For 12 crystals of space group C2/c, the question is which one reaches a mean nearest-neighbour distance of 1.575 Å within 0.030 Å. One candidate after another is calculated with PBEsol, using VASP 6.6.1.

Listed below is the mean atomic mass of each candidate, known before the search.

| candidate | mean atomic mass (u) |
|---|---|
| ZnCdSi2O6 | 33.0 |
| CaCoSi2O6 | 25.1 |
| ZrHf3N4 | 85.3 |
| Sc2AlN3 | 26.5 |
| GdNbSe4 | 94.3 |
| Sc2Te3 | 94.5 |
| Ca2VN3 | 28.9 |
| Li2HfO3 | 40.1 |
| CuSi2SnO6 | 33.4 |
| InAgO | 79.6 |
| FeHO2 | 22.2 |
| NiAs2 | 69.5 |

Guided by earlier results for crystals of space group C2/c, in which a higher mean atomic mass mostly came with a larger mean nearest-neighbour distance, the search picks its candidates accordingly.

1. For the first candidate, Sc2AlN3, the mean nearest-neighbour distance comes out as 2.125 Å.
2. This is too high, so a crystal with a lower mean atomic mass comes next: FeHO2, whose mean atomic mass is 22.2 u. It gives 1.559 Å.

That crystal meets the target of 1.575 Å, and the search stops here.